# Maximum zone-centre phonon frequency without LO shift among crystals that contain tellurium

Which of these 12 crystals that contain tellurium reaches a maximum zone-centre phonon frequency without LO shift of 223 cm⁻¹? A miss of up to 7 cm⁻¹ is allowed. We compute the maximum zone-centre phonon frequency without LO shift of one candidate after another, using r2SCAN+rVV10 in VASP 6.6.1.

Each candidate's mean nearest-neighbour distance is already known from earlier work. Here they are.

```
candidate  structure  mean nearest-neighbour distance (Å)
GeTe             R3m                                2.820
ReTe2       P6_3/mmc                                2.691
MoTeS            R3m                                2.523
SnTe            Pnma                                2.952
PtTeSe          P3m1                                2.608
Ga2TeS         P-6m2                                2.460
Ga2TeSe        P-3m1                                2.497
Ge2Sb2Te5      P-3m1                                2.976
GaInTeSe       P-6m2                                2.636
GeBi2Te4        R-3m                                3.030
Bi2Te2S         R-3m                                3.019
Ge2As2Te5      P-3m1                                2.888
```

Earlier work on crystals that contain tellurium helps here. In those crystals, the maximum zone-centre phonon frequency without LO shift mostly falls as the mean nearest-neighbour distance rises. So we pick candidates accordingly.

We begin with Ge2Sb2Te5. It gives 193 cm⁻¹. The value falls short. We choose Ge2As2Te5 next, since its mean nearest-neighbour distance, 2.888 Å, is smaller. It gives 196 cm⁻¹. This is below the target. Next comes GeTe, whose mean nearest-neighbour distance is smaller: 2.820 Å. It gives 150 cm⁻¹. GeTe does not follow the rule of thumb. Its result is further from the target. Other things besides the mean nearest-neighbour distance matter, so we press on. A smaller mean nearest-neighbour distance should bring the value up. So we try GaInTeSe, at 2.636 Å. The result is 282 cm⁻¹. The last two results, joined by a straight line, point to a mean nearest-neighbour distance of roughly 2.718 Å. Next: ReTe2 (2.691 Å), result 225 cm⁻¹. So this crystal is the one sought. We stop here.